We seek the biaxial strain in the (001) plane at which AlB2N3 (I-4m2) has a density of 3.537 g/cm³, to within 0.007 g/cm³. The answer comes from MACE-MPA-0+D3(BJ) calculations run in MACE. The accessible settings are limited to -1.6, -0.8, 0, +0.8 and +1.6 %.

Starting at 0 %, the calculation returns 3.466 g/cm³.

So far the value is too low. The relevant fact is that stretching a crystal usually lowers its density. Accordingly, -0.8 % is tried next. Its result is 3.499 g/cm³.

A linear estimate based on the two most recent runs gives about -1.72 %. The nearest setting available is -1.6 %, and the result there is 3.534 g/cm³.

This lies within the tolerance of the target, and the search ends.